This entry searches 10 crystals that contain lead for a maximum zone-centre phonon frequency without LO shift of 376 cm⁻¹, within 30 cm⁻¹. Each candidate is calculated in turn with PET-OMat-S in UPET 0.3.1. The bulk moduli of the candidates come from earlier calculations. They are as follows.

```json
[
  {"candidate": "ThPtPb", "structure": "P-62m", "bulk modulus (GPa)": 106.85},
  {"candidate": "Si5GePb2", "structure": "Cmm2", "bulk modulus (GPa)": 56.00},
  {"candidate": "Ac2ZnPb", "structure": "Heusler", "bulk modulus (GPa)": 36.49},
  {"candidate": "CdPbSe2", "structure": "P6_3mc", "bulk modulus (GPa)": 30.15},
  {"candidate": "CaTi2PbO6", "structure": "Pmm2", "bulk modulus (GPa)": 68.47},
  {"candidate": "CoCu2PbSe4", "structure": "I-42m", "bulk modulus (GPa)": 54.77},
  {"candidate": "Ti2SnPbO6", "structure": "Fm-3m", "bulk modulus (GPa)": 168.86},
  {"candidate": "Si5SnPbC5", "structure": "P3", "bulk modulus (GPa)": 141.45},
  {"candidate": "Ca2PbN2", "structure": "I4/mmm", "bulk modulus (GPa)": 80.16},
  {"candidate": "Ge5Pb3", "structure": "P3m1", "bulk modulus (GPa)": 40.01}
]
```

The choice is guided by earlier results for crystals that contain lead. In these, a higher bulk modulus mostly comes with a higher maximum zone-centre phonon frequency without LO shift.

1. Starting with Si5GePb2 gives 425 cm⁻¹.
2. Above the target. The search turns to Ge5Pb3, whose bulk modulus is 40.01 GPa, a lower value. Its result is 231 cm⁻¹.
3. By a straight line through the last two results, the target lies at a bulk modulus of about 51.96 GPa. Among those not yet calculated, CoCu2PbSe4 is closest, with 54.77 GPa. Its result is 246 cm⁻¹.

This search ends with no crystal found. It used three runs. The wanted bulk modulus is expected between 54.77 GPa and 56.00 GPa, based on the results and the search rule. The candidates not yet computed all fall outside that range. The best result is 425 cm⁻¹, obtained for Si5GePb2.